Out of 10 crystals that contain antimony, one with a density of 7.2 g/cm³ is wanted, within 0.1 g/cm³. The density of each candidate is calculated separately, with LDA in SIESTA 5.4.2.

The known mean atomic mass of all candidates is listed below.

| candidate | structure | mean atomic mass (u) |
|---|---|---|
| PbSb2O6 | P-31m | 60.75 |
| Bi2Sb2Te5Se | Cm | 137.85 |
| Ge2Sb4Te5Se3 | R3m | 107.66 |
| NbSbP2I2 | P-6m2 | 88.40 |
| Al3B3SbN5 | Cm | 25.43 |
| Al2In3Sb3As2 | Imm2 | 91.35 |
| NbSbP2Br2 | P-6m2 | 72.74 |
| PtSnSb | Pmn2_1 | 145.18 |
| Na2SbPN4 | I-4 | 31.84 |
| AlBSb2 | P-3m1 | 70.33 |

Among crystals that contain antimony, a higher mean atomic mass has mostly gone together with a higher density in earlier results, and the search uses this to choose the next candidate. The first candidate is Al2In3Sb3As2, and its density comes out at 5.2 g/cm³. The result is below the target. We therefore move to a crystal with a higher mean atomic mass, namely Bi2Sb2Te5Se (137.85 u), which gives 7.3 g/cm³. This crystal meets the requirement, and the search ends here.